To find the pressure giving CuPt (R-3m) a product of resistivity and mean free path of 7.932 ×10⁻¹⁶ Ω m² (tolerance 0.010 ×10⁻¹⁶ Ω m²), a series of PBEsol calculations was carried out in VASP 6.6.1. The settings open to calculation are limited to 0, 3, 6, 9 and 12 GPa.

At 0 GPa, the first calculation gives 7.991 ×10⁻¹⁶ Ω m². A value above the target from the first run, taken at an end of the range, leaves only one direction open. Next in that direction is 3 GPa, with a result of 7.928 ×10⁻¹⁶ Ω m².

The result is within the tolerance, and no further runs are needed. An interpolation between the runs puts the point of exactly 7.932 ×10⁻¹⁶ Ω m² at roughly 2.81 GPa.